Take ScInN2 (P4/mmm). Which shear strain between [001] and [110] gives it a minimum direct gap of 1.18 eV, to within 0.01 eV? We'll find out by running r2SCAN in VASP 6.6.1. We can't pick any setting we like. We can run at 0, +1.8, +3.6 and +5.4 %, and only there.

Start with 0 %. It comes out at 1.31 eV. Too high at the extreme setting. So we can drop that end and look only the other way. +3.6 % is next. The result is 1.18 eV. That does it. The value at +3.6 % is 1.18 eV, within range of 1.18 eV.